Sought here is the biaxial strain in the (10-10) plane that gives GaIn3Se4 (P3m1) a band gap of 0.303 eV within 0.005 eV. The values come from PBE+D3(BJ) in the unnamed code. Runs are possible only at -2, -1, 0, +1 and +2 %.

Starting at -1 % yields 0.238 eV. That is too low, and one run does not show which way to go, so a second run follows at +1 %. It gives 0.285 eV.

From the last two results, a straight line suggests roughly +1.8 %. The nearest choice is +2 %, which gives 0.306 eV. The target of 0.303 eV is met within the tolerance, and the search is complete after three runs.